Which of 14 crystals of space group P2_1/c has a band gap of 3.2 eV, to within 0.2 eV? We calculate the band gap with PBE in Quantum ESPRESSO, one candidate at a time. The crystal structures had been relaxed beforehand with a different method, PBEsol. The table below gives the known mean atomic mass of each candidate.

```
candidate,mean atomic mass (u)
K2Cd2O3,50.1
YScAl2O6,28.4
KLa2TaO6,59.4
SnSe2O6,41.4
CsHSeO4,39.6
Ca2GeO4,31.0
PdSeS,72.5
ZrO2,41.1
Cd3TeO6,56.1
Ag3O4,55.4
BiSbO4,65.8
CsHSO4,32.9
ZrS2,51.8
TaNbO4,56.3
```

The choice is guided by what earlier results show for crystals of space group P2_1/c, namely that a higher mean atomic mass mostly comes with a smaller band gap.

1. We start with Ag3O4, whose band gap comes out as 0.0 eV.
2. The result lies below the target. We therefore move to CsHSO4, with a lower mean atomic mass of 32.9 u, and obtain 5.8 eV.
3. A linear estimate based on the last two results suggests a mean atomic mass of about 43.0 u. We therefore calculate SnSe2O6, whose mean atomic mass of 41.4 u is the nearest remaining, and find 3.3 eV.

The result for SnSe2O6, 3.3 eV, lies within the tolerance, so we stop here.